# Density of Ni3Cu3Sn2 (Pmm2) as a function of biaxial strain in the (001) plane

This section searches for the biaxial strain in the (001) plane that gives Ni3Cu3Sn2 (Pmm2) a density of 9.093 g/cm³, with a tolerance of 0.007 g/cm³. All runs use PBE, as implemented in Quantum ESPRESSO 7.5. The available settings are limited to -1, -0.5, 0, +0.5 and +1 %.

We start at −0.5 %, which gives 9.196 g/cm³. The value so far is too high. Since stretching a crystal usually lowers its density, the next setting is 0 %, which gives 9.164 g/cm³. From a linear estimate through the last two points, the target lies at about +1.11 %. The run at the nearest available setting, +1 %, gives 9.089 g/cm³. With this result inside the tolerance, the search is complete after three runs.